This search goes through 11 crystals of space group Pmc2_1 looking for a density of 5.8 g/cm³ within 0.4 g/cm³. The density of each candidate comes from a separate PET-OMAD-S calculation in UPET 0.3.1.

Each candidate's mean atomic mass is available from the outset and is listed below.

\begin{tabular}{lr}
\hline
candidate & mean atomic mass (u) \\
\hline
NiPtSi2 & 77.49 \\
TiPdSi2 & 52.61 \\
CaF2 & 26.02 \\
Pt2SiSn & 134.24 \\
Rh2SiGe & 76.63 \\
Hf2SiC & 99.27 \\
AlGaPN & 35.42 \\
Pt2SiGe & 122.72 \\
Ti2SiC & 33.96 \\
Zr2SiC & 55.64 \\
KHS & 24.06 \\
\hline
\end{tabular}

For crystals of space group Pmc2_1, earlier calculations suggest that mean atomic mass and density tend to rise together. The choice of the next candidate follows this trend. First up is Pt2SiSn. The calculation gives a density of 12.8 g/cm³. That is too high, so we move to a crystal with a lower mean atomic mass: Rh2SiGe, at 76.63 u. It gives 9.0 g/cm³. Going by a straight line through the last two points, the target should sit at a mean atomic mass of about 28.12 u. The best match still available is CaF2, with 26.02 u. Its result is 3.1 g/cm³. From the last two results, a linear estimate gives a mean atomic mass of about 49.18 u. TiPdSi2, at 52.61 u, is the closest remaining candidate, and the calculation gives 6.0 g/cm³. This is the crystal we were looking for, and the search ends here.